## The lattice parameter c of Ga5Sb4As (Cm) as a function of share of Ga replaced by Al: locating a target value

Our question concerns Ga5Sb4As (Cm): which share of Ga replaced by Al yields a lattice parameter c of 10.424 Å within 0.003 Å? We proceed by running PET-OMAD-S calculations in UPET. Calculations are available only at 0, 20, 60, 80 and 100 %, so the answer has to be one of these settings.

At 100 %, the starting point, the result is 10.491 Å. The first run used a setting at the end of the available range, and its result was too high. Only settings on one side therefore remain, and the next to try is 80 %, which gives 10.480 Å.

Moving in the same direction again, to 20 %, gives 10.444 Å. The last step went the right way but not far enough, so we move on to 0 %. It gives 10.426 Å. This lies within the tolerance, so 10.424 Å counts as reached after four runs in total.

Here, in the order they were made, are all the runs discussed above.

```
share replaced (%)   c (Å)
100                 10.491
80                  10.480
20                  10.444
0                   10.426
```